The question considered here is which biaxial strain in the (001) plane brings the minimum direct gap of BeSO4 (I-4) to 7.190 eV, to within 0.020 eV. It is answered by calculations in VASP with LDA. Runs were possible at -2.4, -1.2, 0, +1.2 and +2.4 % only, and the discussion below is confined to these settings.

Beginning at +1.2 %, the first run returns 7.239 eV. The result is too high. Since one run alone does not indicate the direction in which to proceed, a further calculation follows at +2.4 %, which yields 7.163 eV. A linear interpolation between the results for +1.2 % and +2.4 % suggests that the target of 7.190 eV would be reached at approximately +2.0 %. These two settings are neighbours, however, and neither yields a result within the tolerance, so the search ends without a match. The closer of them is +2.4 %, with 7.163 eV.